The aim is a lattice parameter b of 9.54 Å (tolerance 0.05 Å) for YAl3N4 (Cmmm), to be reached by varying the share of Al replaced by In. Calculations use PW91 in SIESTA 5.4.2. Calculations are available only at 0, 33.3, 66.7 and 100 %.

The first run, at 33.3 %, gives 9.03 Å.

Too low, but a single point leaves the direction open, so a second run follows at 100 %. It yields 9.52 Å.

No further adjustment is required, as this result meets the tolerance.